The bulk modulus should be 67 GPa, within 1 GPa. Candidates: 11 crystals that contain indium, calculated in turn with GFN1-xTB in tblite 0.8.0.

The table lists the mean nearest-neighbour distance of each candidate, taken from earlier calculations.

| candidate | structure | mean nearest-neighbour distance (Å) |
|---|---|---|
| In6AsP5 | C222 | 2.5875 |
| Al2InAsP2 | Cm | 2.4081 |
| AlGa2In2AsP4 | Cm | 2.4255 |
| ScGa4InN6 | Cm | 1.9746 |
| AlGa2In3P6 | Cm | 2.4385 |
| In3As2P | I-4m2 | 2.6070 |
| In5As3P2 | Imm2 | 2.5946 |
| AlGa2In2P5 | C2 | 2.4330 |
| Ga3InSbAs3 | Cm | 2.4929 |
| AlGa4InAs6 | Cm | 2.4668 |
| In4P3N | P-43m | 2.4179 |

The choice of candidates follows a trend seen earlier for crystals that contain indium. Those with a larger mean nearest-neighbour distance mostly have a lower bulk modulus. Starting with In5As3P2: 58 GPa. Too low, so a crystal with a smaller mean nearest-neighbour distance is next: AlGa4InAs6 (mean nearest-neighbour distance 2.4668 Å). It gives 60 GPa. Linear estimate: target near mean nearest-neighbour distance 2.0195 Å. ScGa4InN6, at 1.9746 Å, is closest among those left and gives 99 GPa. A linear estimate puts the target at a mean nearest-neighbour distance of about 2.3785 Å. Al2InAsP2 comes nearest with 2.4081 Å and yields 66 GPa. This crystal matches the target within the tolerance, which ends the search after four runs.